For SiC (P6_3mc), the volume per atom should reach 10.67 Å³, within 0.02 Å³. The task is to find the biaxial strain in the (11-20) plane at which this happens. Each run is an EDIP calculation in LAMMPS. The calculations can only be done at -1, 0, +1 and +2 %.

I started at 0 %. This gives 10.38 Å³. So far the result is too low. Since stretching a crystal usually gives it more volume, the next setting should be +1 %. The run with +1 % gives 10.53 Å³. I drew a straight line through the last two results. It meets the target at about +1.9 %. The nearest setting is +2 %, which gives 10.68 Å³. The target of 10.67 Å³ is met within the tolerance. The search took three runs.

The next table summarizes the runs. Each row is one run, in the order it was made.

\begin{tabular}{lr}
\hline
strain (\%) & volume per atom (Å³) \\
\hline
0 & 10.38 \\
1 & 10.53 \\
2 & 10.68 \\
\hline
\end{tabular}